Calculations with PBE+D3(BJ) in GPAW are used to answer one question: at which biaxial strain in the (0001) plane does VS2 (CdI2 type) reach a density of 3.983 g/cm³, within 0.009 g/cm³? Not every setting can be computed. The runs are limited to 0, +1.2, +2.4 and +3.6 %.

Our first run is at +1.2 %. It yields 3.909 g/cm³.

Here the result is too low. Since stretching a crystal usually lowers its density, we can tell where to look rather than guess. The next run uses 0 %, and it yields 3.977 g/cm³.

The result lies within the tolerance, so no further runs are needed.